This section follows a search for the biaxial strain in the (001) plane at which the strain normal to the plane of CaIrO3 (Cmcm) equals -0.56 % within 0.05 %, using PET-OMat-S in UPET. We cannot choose the setting freely, because runs are possible only at -1, -0.5, +0.5 and +1 %.

We start at -1 % and obtain 0.56 %. Our current result is too high. We know from physics that a crystal that is stretched in a plane usually gets thinner across it. This points to -0.5 % as the next setting, and the calculation gives 0.27 %. From a straight line through the two latest points, the target should lie near +0.93 %. The closest setting available, +1 %, yields -0.53 %. This result is close enough to the target of -0.56 %, and the search stops after three runs.